GaInAsP (P3m1): minimum direct gap as controlled by biaxial strain in the (11-20) plane

Target: a minimum direct gap of 0.686 eV ± 0.007 eV for GaInAsP (P3m1). The setting varied is biaxial strain in the (11-20) plane, and each run is an r2SCAN+D4 calculation in VASP. Geometry relaxation was done separately with PBEsol, and the resulting structures were used as they stood. The available settings are limited to -0.5, 0, +0.5 and +1 %.

At 0 %, the starting point, the result is 0.747 eV.

Too high so far. To establish the direction, a second point is taken at +0.5 %, which yields 0.684 eV.

The value is accepted, being within the tolerance, and the search ends.

Between the runs, an interpolated estimate for exactly 0.686 eV is +0.484 %.